The aim is to find which of 15 crystals with the rock-salt structure has an effective electron mass of 0.421 mₑ, to within 0.010 mₑ. The effective electron mass is calculated for one candidate at a time with r2SCAN in GPAW.

The band gap of each candidate is known from earlier calculations and is listed below.

| candidate | band gap (eV) |
|---|---|
| CsCl | 5.50 |
| KBr | 5.08 |
| RbH | 3.32 |
| PbS | 0.63 |
| KF | 6.94 |
| LiI | 5.01 |
| NaI | 4.45 |
| BaS | 2.52 |
| CaTe | 1.98 |
| KI | 4.61 |
| AgBr | 1.25 |
| RbI | 4.45 |
| SrO | 3.84 |
| CsI | 4.47 |
| TlF | 2.29 |

Earlier results for crystals with the rock-salt structure show that those with a larger band gap mostly have a larger effective electron mass, and this guides the choice of candidates.

First to be calculated is LiI, with an effective electron mass of 0.536 mₑ. With the value above the target, a candidate with a smaller band gap is needed, and RbH (3.32 eV) gives 0.484 mₑ. Drawing a straight line through the two latest results gives a band gap of about 1.27 eV. AgBr, with 1.25 eV, is the nearest of those remaining and gives 0.220 mₑ. A straight line through the two most recent results gives an estimated band gap of 2.83 eV for the target. BaS, whose band gap of 2.52 eV is the nearest available, gives 0.430 mₑ. At 0.430 mₑ, BaS satisfies the target of 0.421 mₑ, so the search is complete after four runs.